Goal: a density of 6.390 g/cm³ (tolerance 0.500 g/cm³) among 12 crystals of two elements. Method: PBEsol in Quantum ESPRESSO, one candidate per run.

The table below lists the mean atomic mass of each candidate, which was already known.

| candidate | mean atomic mass (u) |
|---|---|
| YCl3 (P6_3/m) | 48.81 |
| Ga2O3 (Cmcm) | 37.49 |
| HfO2 (fluorite) | 70.16 |
| Rb2S (antifluorite) | 67.67 |
| Al3Os2 (I4/mmm) | 92.28 |
| FeNi2 (P2/m) | 57.74 |
| WSi (CsCl type) | 105.96 |
| AuPt (WC type) | 196.03 |
| TiNb (Pmm2) | 70.39 |
| Cd3P2 (P4_2/nmc) | 79.84 |
| Pt2Si (Pnma) | 139.41 |
| Cu3As (Cu3Au type) | 66.39 |

For crystals of two elements, earlier results show that a higher mean atomic mass mostly goes with a higher density, and I choose the next candidate on that basis.

My first calculation was for FeNi2. It gave 8.986 g/cm³.

The result is above the target. Next came Ga2O3, with a lower mean atomic mass of 37.49 u, which gave 6.721 g/cm³.

This crystal is the one I was looking for.